### Setting the pressure of Tl (fcc) by volume per atom

This search finds the volume per atom that gives Tl (fcc) a pressure of -0.9 GPa, within 0.2 GPa. Each run is a revPBE calculation in the unnamed code. Only the settings 30.245, 31.56, 32.875, 34.191, 35.505 and 36.82 Å³ can be computed.

Run one, at 36.82 Å³: -1.8 GPa.

It is known that a smaller volume means a higher pressure. The value so far is too low, so the search continues with 35.505 Å³, which yields -1.4 GPa.

A straight line through the last two runs reaches the target at about 33.9 Å³. The nearest available setting, 34.191 Å³, gives -0.8 GPa.

That result meets the target of -0.9 GPa within the tolerance. The search stops after three runs.